**The band gap of Ga3AlAs4 (P-43m) as a function of biaxial strain in the (001) plane, with a search for a target value**

The question is which biaxial strain in the (001) plane brings the band gap of Ga3AlAs4 (P-43m) to 1.34 eV within 0.04 eV. I calculate this with HSE06+D3(BJ)-ATM in the unnamed code. The calculations start from structures previously relaxed with r2SCAN. Only the settings -1.2, 0, +1.2 and +2.4 % can be calculated here.

At +1.2 %, the first result is 1.45 eV. The value is too high. With only one run the direction is unknown, so I try -1.2 % next, which gives 1.70 eV. A straight line through the last two runs reaches the target at about +2.3 %. The nearest available setting is +2.4 %, which gives 1.26 eV. Between +1.2 % and +2.4 % there is no further setting to try, and the target of 1.34 eV lies between their results. Neither result is within the tolerance, so I report the closer one, +2.4 %, with 1.26 eV. Linear interpolation suggests the target would be reached at about +1.9 %.